Finding the biaxial strain in the (001) plane that gives GeSnSeS (Pm) a chosen strain normal to the plane

Using rev-vdW-DF2 in VASP, I searched for the biaxial strain in the (001) plane at which GeSnSeS (Pm) has a strain normal to the plane of -0.511 %, within 0.100 %. Only the settings -2, -1, +1 and +2 % are open to calculation here.

I started at +2 %, which gives -1.204 %. So far the value is too low. Since a crystal that is stretched in a plane usually gets thinner across it, I moved to +1 %, which gives -0.581 %. With -0.581 % at +1 %, the target is met after two runs.